**Search for a target formation energy among crystals of space group Cm**

Which of 11 crystals of space group Cm comes to a formation energy of -0.77 eV/atom, within 0.04 eV/atom, was determined through successive r2SCAN+D3(BJ) calculations in VASP, one candidate per run. The candidates and their volume per atom, as known from earlier calculations, are set out below.

| candidate | volume per atom (Å³) |
|---|---|
| Nb4TeSe4S3 | 21.9 |
| GaAlN2 | 10.8 |
| Zr4Te5S3 | 28.3 |
| NbWS4 | 18.5 |
| Ga3In3Se4S2 | 26.1 |
| ZrHf2Te4SeS | 29.0 |
| InBi2SbTe6 | 33.6 |
| In5BiTe9 | 32.5 |
| Ga2In4TeSe5 | 28.8 |
| ZrSn3Se8 | 26.3 |
| Bi3SbTe6 | 34.4 |

The choice was guided by earlier results for crystals of space group Cm, in which a larger volume per atom usually accompanied a higher formation energy. The first candidate is Zr4Te5S3, whose formation energy comes out as -1.34 eV/atom. Since the value falls short of the target, the next candidate is Bi3SbTe6, whose volume per atom is larger at 34.4 Å³. Its result is -0.23 eV/atom. Drawing a straight line through the last two points suggests a volume per atom of roughly 31.4 Å³, and In5BiTe9, at 32.5 Å³, is the closest candidate left. Its value is -0.36 eV/atom. Too high a value calls for a smaller volume per atom, so Ga2In4TeSe5, with 28.8 Å³, follows and gives -0.60 eV/atom. The search ended without a match. Taken together, the results and the rule that guided the search place the sought crystal at a volume per atom between 28.3 Å³ and 28.8 Å³, yet none of the remaining candidates falls within that interval. The closest value obtained was that of Ga2In4TeSe5, at -0.60 eV/atom.